Candidates: 14 crystals of space group R3 that contain oxygen. Wanted: a longitudinal speed of sound of 3.87 km/s, allowing 0.10 km/s. Each is calculated in turn with SevenNet-0 in SevenNet 0.13.0. Previously calculated volume per atom per candidate:

| candidate | volume per atom (Å³) |
|---|---|
| GaInSn2O6 | 13.1 |
| YAl2GaO6 | 10.4 |
| Mg2HfSiO6 | 10.3 |
| In3AsO6 | 13.3 |
| AlInGeSnO6 | 12.0 |
| YAlIn2O6 | 12.5 |
| Na2V3MnO8 | 11.9 |
| YAl4Ga2InO12 | 10.4 |
| LaScAlBiO6 | 13.4 |
| La2TiBiO6 | 16.2 |
| LuAl2GaO6 | 10.2 |
| NaLiMgC2O6 | 10.6 |
| Sc2AlInO6 | 11.4 |
| NaTa2Ag3Sb2O12 | 12.3 |

Guide for the search: among crystals of space group R3 that contain oxygen, the volume per atom and the longitudinal speed of sound have mostly moved in opposite directions in earlier results, a larger volume per atom going with a lower longitudinal speed of sound. Started with AlInGeSnO6. Its longitudinal speed of sound comes out at 5.54 km/s. Result above target. Next candidate LaScAlBiO6, whose volume per atom of 13.4 Å³ is larger. It gives 5.35 km/s. That is above the target. Moved to a larger volume per atom with La2TiBiO6, at 16.2 Å³. Result: 3.87 km/s. Match found: this is the crystal that was looked for. Search closed.